Search among crystals that contain tellurium for a crystal with a given volume per atom

Which of 10 crystals that contain tellurium has a volume per atom of 30.70 Å³ within 0.40 Å³? The volume per atom is calculated with r2SCAN+D4 in VASP 6.6.1, one candidate at a time. The mean atomic mass of each candidate is already known:

```
candidate     structure  mean atomic mass (u)
CsKTe      half-Heusler                   100
SiTeS              Ima2                    63
In4TeSeS2          P3m1                    91
InBiTe3             R3m                   141
Mg3Te2Se           P3m1                    68
BiSbTe3             R3m                   143
Ga4TeSeS2          P3m1                    69
Al4TeSeS2          P3m1                    47
HgTe             P3_121                   164
AgInTe2           P-4m2                   119
```

The choice uses the trend found earlier for crystals that contain tellurium: a higher mean atomic mass mostly comes with a larger volume per atom.

1. The search begins with InBiTe3, with a volume per atom of 33.55 Å³.
2. Too high. The next candidate has a lower mean atomic mass: AgInTe2, at 119 u, gives 33.56 Å³.
3. The result for AgInTe2 moved away from the target, against the rule of thumb, so the mean atomic mass is not all that counts. The search continues. A lower mean atomic mass should lower the result, so CsKTe (100 u) is calculated next, giving 53.16 Å³.
4. Against the rule of thumb, CsKTe moved the result away from the target. The mean atomic mass is evidently not the only factor, and the search goes on. Being too high, the result calls for a lower mean atomic mass. Al4TeSeS2, with 47 u, gives 24.88 Å³.
5. A straight line through the last two points gives a mean atomic mass of about 58 u. We take SiTeS, whose mean atomic mass of 63 u is nearest among those left, and obtain 30.84 Å³.

The search therefore ends here, with this crystal as the one sought.